This section determines the pressure for which Cd4Te2SeS (Pm) has a volume per atom of 29.0 Å³, with a tolerance of 0.2 Å³. The calculations were done with the unnamed plane-wave code at the r2SCAN+D3(BJ) level. Settings other than 0, 1, 2 and 4 GPa cannot be run.

The search starts at 0 GPa, with a result of 30.5 Å³. Given that the present value is too high and that pressure lowers the volume per atom, the appropriate next setting is 2 GPa. It gives 29.4 Å³.

The result moved toward the target without reaching it, so the setting is taken further to 4 GPa, giving 28.4 Å³. The search ends without a match. Between the adjacent settings 2 GPa and 4 GPa the result crosses the target of 29.0 Å³, yet both results lie outside the tolerance. Best result: 29.4 Å³, at 2 GPa. Estimated setting for 29.0 Å³ by linear interpolation: about 2.8 GPa.